At which strain along [0001] under uniaxial stress does the maximum zone-centre phonon frequency without LO shift of AlN (wurtzite) reach 719 cm⁻¹, to within 1 cm⁻¹? Calculations with PET-OMat-S in UPET can answer that. The search is confined to -1.6, -0.8, 0, +0.8 and +1.6 %, as these are the only settings at which runs can be made.

A first calculation is made at +1.6 %. It returns 693 cm⁻¹. With the first run at a limit of the range and its value too low, the remaining candidates all lie on one side. Trying +0.8 % next gives 701 cm⁻¹. A linear estimate puts the target at about -1.00 %. With -0.8 % as the closest available setting, the calculation returns 714 cm⁻¹. The last two points, joined by a straight line, suggest about -1.42 %. Taking the nearest setting, -1.6 %, the result is 720 cm⁻¹. This lands close enough to the target of 719 cm⁻¹, and the search stops there.

All the runs mentioned so far appear in the table below, listed in the order in which they were made.

\begin{tabular}{lr}
\hline
strain (\%) & max. phonon at Γ, no LO shift (cm⁻¹) \\
\hline
1.6 & 693 \\
0.8 & 701 \\
-0.8 & 714 \\
-1.6 & 720 \\
\hline
\end{tabular}